The question was which of 9 crystals that contain antimony had a band gap of 0.83 eV, within 0.03 eV. We calculated the band gap one candidate at a time, with PBE in GPAW. The geometries came from an earlier relaxation with PBEsol. This was the mean atomic mass we already knew for each candidate:

| candidate | structure | mean atomic mass (u) |
|---|---|---|
| Na2NbSbO6 | R-3 | 35.66 |
| GaSb | wurtzite | 95.74 |
| MgSb2 | I4/mcm | 89.27 |
| Al2SbAs | F-43m | 62.66 |
| ZnSiSbAs | R3m | 72.54 |
| InSb | I-4m2 | 118.29 |
| Ga5SbAs6 | Pmm2 | 76.66 |
| Ag5Bi3Sb4 | Pmm2 | 137.78 |
| AlBSbP | P3m1 | 47.63 |

Among crystals that contain antimony, earlier results showed a higher mean atomic mass mostly going with a smaller band gap, and that guided which candidate we picked.

Our first calculation was for Ga5SbAs6 and gave a band gap of 0.00 eV.

With the result below the target, we chose AlBSbP, which had a lower mean atomic mass at 47.63 u, and got 0.73 eV.

The linear estimate from the last two results gave a mean atomic mass of about 43.65 u for the target. Nearest among the rest was Na2NbSbO6, at 35.66 u, with a result of 2.72 eV.

The search came up empty. What we had computed, together with the rule behind the search, put the wanted mean atomic mass between 35.66 u and 47.63 u. When we went through the candidates not yet tried, none of them had a mean atomic mass in that interval. Our closest result was 0.73 eV, for AlBSbP.